The task is to find the strain along [001] under uniaxial stress at which GaAs (zinc blende) has a volume per atom of 23.862 Å³, within 0.010 Å³. Calculations with GFN1-xTB, run in tblite 0.8.0, provide the answer. The available runs cover -3, -2, -1 and 0 % and nothing in between.

A first run at 0 % returns 24.087 Å³.

It is known that stretching a crystal usually gives it more volume. With the current value too high, the search moves to -2 % and obtains 23.937 Å³.

A linear estimate based on the last two runs lands at about -3.0 %, so the next run uses -3 %, the nearest available setting. It gives 23.863 Å³.

This lies close enough to the target to end the search.

Here are all the runs from this search, in the order they were carried out.

```
strain (%)  volume per atom (Å³)
0                         24.087
-2                        23.937
-3                        23.863
```